YAl2InN4 (P3m1): the biaxial strain in the (0001) plane required for a specified in-plane stress

To locate the biaxial strain in the (0001) plane giving an in-plane stress of 5.7 GPa (within 0.7 GPa) for YAl2InN4 (P3m1), a series of PBEsol calculations was run in VASP 6.6.1. The grid of settings comprised -3, -1.5, +1.5 and +3 % only.

The search began at -1.5 %, where the value was -3.8 GPa. Because more stretching needs more tensile stress, and the result up to that point was too low, +1.5 % was chosen next. It gave 3.3 GPa.

A straight line through the last two runs reached the target at about +2.5 %. The nearest available setting was +3 %, which gave 6.0 GPa. This agreed with the target of 5.7 GPa within the tolerance, and no more runs were needed after three runs.